Identification of a crystal with a given density among crystals of two elements

This entry searches 16 crystals of two elements for a density of 11.16 g/cm³, allowing a deviation of 0.50 g/cm³. Each candidate is calculated separately with PBEsol+D3(BJ)+ATM in GPAW 26.7.0. The following table gives the mean atomic mass of every candidate, which is available beforehand:

<table>
<tr><th>candidate</th><th>structure</th><th>mean atomic mass (u)</th></tr>
<tr><td>In2Au</td><td>antifluorite</td><td>142</td></tr>
<tr><td>NiO</td><td>rock salt</td><td>37</td></tr>
<tr><td>AlIr</td><td>CsCl type</td><td>110</td></tr>
<tr><td>Ti3Pt</td><td>Pm-3n</td><td>85</td></tr>
<tr><td>Ti3Ta</td><td>Fm-3m</td><td>81</td></tr>
<tr><td>HfN</td><td>rock salt</td><td>96</td></tr>
<tr><td>CuO</td><td>Cccm</td><td>40</td></tr>
<tr><td>Ta3Ru</td><td>Fm-3m</td><td>161</td></tr>
<tr><td>HfC</td><td>NiAs type</td><td>95</td></tr>
<tr><td>FeSi2</td><td>P4/mmm</td><td>37</td></tr>
<tr><td>TlI</td><td>CsCl type</td><td>166</td></tr>
<tr><td>NiPt</td><td>P4/mmm</td><td>127</td></tr>
<tr><td>Ti3Al</td><td>P-6m2</td><td>43</td></tr>
<tr><td>PtS2</td><td>CdI2 type</td><td>86</td></tr>
<tr><td>NbRh</td><td>P4/mmm</td><td>98</td></tr>
<tr><td>CuI</td><td>zinc blende</td><td>95</td></tr>
</table>

Within crystals of two elements, earlier calculations show that a higher density mostly accompanies a higher mean atomic mass. Candidates are chosen with this in mind. The first candidate is Ti3Al, for which the density comes out as 4.44 g/cm³. A higher mean atomic mass is called for, as the last value was too low. For AlIr, with a mean atomic mass of 110 u, the calculation gives 13.89 g/cm³. This is too high, so a crystal with a lower mean atomic mass is taken next: Ti3Pt, whose mean atomic mass is 85 u. It gives 9.38 g/cm³. This is too low, so a crystal with a higher mean atomic mass is taken next: NbRh, whose mean atomic mass is 98 u. It gives 10.85 g/cm³. Since this result is within the tolerance, the crystal in question is the one looked for.